The task here is to find the pressure at which the density of Ti2MnFeO6 (R3) comes to 4.837 g/cm³, within 0.006 g/cm³. We answer it by calculation with r2SCAN in the unnamed plane-wave code. Calculations are available only at the following settings: 0, 1.5, 3 and 4.5 GPa.

The search starts at 0 GPa, where the calculation gives 4.802 g/cm³. It helps here to recall that pressure raises the density. The value obtained so far is too low, so the next run uses 3 GPa, on the side this indicates, and yields 4.878 g/cm³. A straight line through the last two runs reaches the target at about 1.4 GPa. The nearest setting available is 1.5 GPa, which gives 4.841 g/cm³. The target of 4.837 g/cm³ is thus met within the tolerance, and the search ends.